Search over thickness of a film with (11-20) faces for a prescribed mean nearest-neighbour distance of SrAlGe (P-6m2)

At which thickness of a film with (11-20) faces does the mean nearest-neighbour distance of SrAlGe (P-6m2) come to 2.7817 Å within 0.0020 Å? This was determined from a series of r2SCAN+SOC calculations performed with the unnamed code. Runs are available at 6.4, 8.6, 10.7 and 12.9 Å and at no other settings.

Starting at 8.6 Å, we obtain 2.7609 Å.

This is too low, and since a single run does not indicate which direction to take, a second run was performed at 10.7 Å. It gives 2.7754 Å.

The previous step fell short of the target while moving the right way. The next setting, 12.9 Å, gives 2.7814 Å.

The target of 2.7817 Å is met at 12.9 Å, where the value is 2.7814 Å. This required three runs in total.